This brief looks among 10 oxygen vacancies for one with a defect formation energy of 6.780 eV, with a tolerance of 0.090 eV. Runs use PBEsol in Quantum ESPRESSO, one candidate at a time. I start from the maximum shifts of a host atom of the candidates, which earlier calculations provide:

| candidate | crystal structure | defect | max. shift of a host atom (Å) |
|---|---|---|---|
| NaVO2 | R-3m | O vacancy, +1.5% biaxial strain in the (001) plane, cell of 35 atoms | 0.1 |
| Sc2O3 | R-3c | O vacancy, cell of 39 atoms | 0.0 |
| Ba2TiNbO6 | P4/mmm | O vacancy (next to 2 Nb), cell of 29 atoms | 0.1 |
| ZrHf3O8 | I-42m | O vacancy (site 1 of 2), cell of 23 atoms | 0.2 |
| Mg3ZnO4 | Pm-3m | O vacancy (next to 6 Mg), cell of 31 atoms | 0.0 |
| Ga2O3 | R-3c | O vacancy, cell of 39 atoms | 0.3 |
| Zr3HfO8 | P-42m | O vacancy (next to 1 Hf and 1 Zr), cell of 23 atoms | 0.1 |
| La2CrFeO6 | R-3 | O vacancy, cell of 29 atoms | 0.3 |
| SiO2 | P1 | O vacancy (site 3 of 8), cell of 23 atoms | 0.4 |
| ScTaO4 | Pc | O vacancy (site 2 of 4), cell of 23 atoms | 0.1 |

Earlier results for oxygen vacancies show that those with a larger maximum shift of a host atom mostly have a lower defect formation energy. I use this to guide the choice.

First, the O vacancy in Ga2O3: 1.578 eV.

That is too low, so I turn to a crystal with a smaller maximum shift of a host atom: the O vacancy in Sc2O3, at 0.0 Å. It gives 6.739 eV.

It matches the target of 6.780 eV, and I stop after two runs.